Share of Ga replaced by Al as a control parameter for the heat capacity at 300 K of GaAs (zinc blende)

At which share of Ga replaced by Al does the heat capacity at 300 K of GaAs (zinc blende) reach 22.39 J/(K·mol of atoms), within 0.06 J/(K·mol of atoms)? This section answers the question with PBEsol calculations in VASP. Calculations are available only at 0, 25, 50, 75 and 100 %.

Beginning at 50 %, the calculation returns 22.72 J/(K·mol of atoms). This is too high, and a single run does not show which direction lowers it, so a second run is made at 0 %. It gives 23.35 J/(K·mol of atoms). A linear estimate from the last two runs places the target near 76 %. The closest setting that can be used is 75 %, and it yields 22.42 J/(K·mol of atoms). This satisfies the tolerance around the target 22.39 J/(K·mol of atoms), and the search concludes after three runs.